**Choice of thickness of a film with (11-20) faces for a target mean nearest-neighbour distance in Si3C (R3m)**

This entry determines, by PBEsol calculations in GPAW 26.7.0, the thickness of a film with (11-20) faces at which Si3C (R3m) attains a mean nearest-neighbour distance of 1.9826 Å within 0.0010 Å. I can only run calculations at the following settings: 5, 6.7, 8.3 and 10 Å.

Beginning with 6.7 Å, I get 1.9864 Å. That is too high, and one run does not show which way to go, so I make a second run at 8.3 Å. It gives 2.0000 Å. The last step went the wrong way, so I turn to 5 Å, on the other side. It gives 1.9820 Å. This result lies close enough to 1.9826 Å, and the search ends after three runs.

All runs mentioned above appear in the following table in the order of their making.

```
thickness (Å)  mean nearest-neighbour distance (Å)
6.7                                         1.9864
8.3                                         2.0000
5                                           1.9820
```